Target: a band gap of 3.6 eV, within 0.2 eV. The candidates are 15 crystals of four elements. We run HSE06@PBE calculations in GPAW, one crystal after another. Structure relaxation was done separately, with PBEsol. The table below gives the known mean atomic mass of each candidate.

\begin{tabular}{lr}
\hline
candidate & mean atomic mass (u) \\
\hline
NaLaMoO5 (P4/nmm) & 42.2 \\
CaZnCdSe3 (P3m1) & 75.8 \\
Al4SbAsP2 (Cm) & 45.8 \\
NaGaSi2O6 (C2/c) & 24.5 \\
Ga3SbAsP (Cm) & 72.8 \\
Na2Sb2TeSe3 (Pm) & 81.8 \\
HfSi2Ge3N8 (Pm) & 40.3 \\
B3SbAsP (P3m1) & 43.3 \\
Mg2ZnCdS4 (P4mm) & 44.3 \\
Rb4PdPtC4 (P-3m1) & 69.1 \\
KNaMgF4 (I4mm) & 23.2 \\
CaLi4Se2I2 (P4/mmm) & 53.3 \\
SiGeSnN4 (Cc) & 39.4 \\
AlGaIn2O6 (Pm) & 42.2 \\
CaZrMoO6 (P312) & 35.9 \\
\hline
\end{tabular}

Among crystals of four elements, a higher mean atomic mass mostly goes with a smaller band gap. This comes from earlier results. It helps us pick the next candidate.

Candidate 1 is CaZnCdSe3. It gives 1.8 eV. Since the value is too low, we look for a lower mean atomic mass. CaLi4Se2I2 has 53.3 u. It gives 3.6 eV. This crystal meets the target of 3.6 eV within the tolerance. We stop here, after two runs.